# Screening aluminium vacancies for a target defect formation energy

The search covers 14 aluminium vacancies. For each candidate, SevenNet 0.13.0 calculates the defect formation energy with SevenNet-0. The target is 3.3 eV, with a tolerance of 0.4 eV. The table below gives the known outward shift of the neighbours of each candidate. The values are taken from earlier calculations.

| candidate | crystal structure | defect | mean outward shift of neighbours (Å) |
|---|---|---|---|
| NaAlO2 | R-3m | Al vacancy, +1.2% biaxial strain in the (0001) plane, cell of 27 atoms | 0.2 |
| Al3NiRh2 | P-3m1 | Al vacancy (8-fold site), cell of 35 atoms | 0.0 |
| ScAl3O6 | R3 | Al vacancy (site 1 of 3), cell of 39 atoms | 0.2 |
| ScAl3C3 | P6_3/mmc | Al vacancy (3-fold site), cell of 41 atoms | 0.1 |
| AlGa4As5 | I-4 | Al vacancy, cell of 39 atoms | −0.3 |
| Sc2AlGaO6 | R3 | Al vacancy, cell of 39 atoms | 0.2 |
| AlFe2B2 | Cmmm | Al vacancy, cell of 24 atoms | −0.1 |
| Al3GaO6 | Cm | Al vacancy (site 3 of 3), cell of 29 atoms | 0.3 |
| Al3Ru2 | I4/mmm | Al vacancy (next to 9 Al and 5 Ru), cell of 24 atoms | 0.0 |
| Al2O3 | R3m | Al vacancy (5-fold site), cell of 34 atoms | 0.1 |
| MgAl2O4 | spinel | Al vacancy, cell of 27 atoms | 0.2 |
| Al3GaP4 | Cm | Al vacancy (site 1 of 3), cell of 31 atoms | −0.3 |
| Al3Ga4InSb6As2 | Pm | Al vacancy (next to 2 As and 2 Sb), cell of 31 atoms | −0.2 |
| Al2InAs2P | Imm2 | Al vacancy (next to 2 As and 2 P), cell of 29 atoms | −0.2 |

In earlier results for aluminium vacancies, the outward shift of the neighbours and the defect formation energy mostly rise together. Candidates with a larger outward shift of the neighbours are therefore expected to have a higher defect formation energy. This guides the choice.

The search starts with the Al vacancy in Al3NiRh2. The result is 2.1 eV.

The target is higher than this result. The next choice is the Al vacancy in Al2O3, whose outward shift of the neighbours is larger, at 0.1 Å. It gives 3.3 eV.

This is the crystal the search was looking for. It was found after two runs.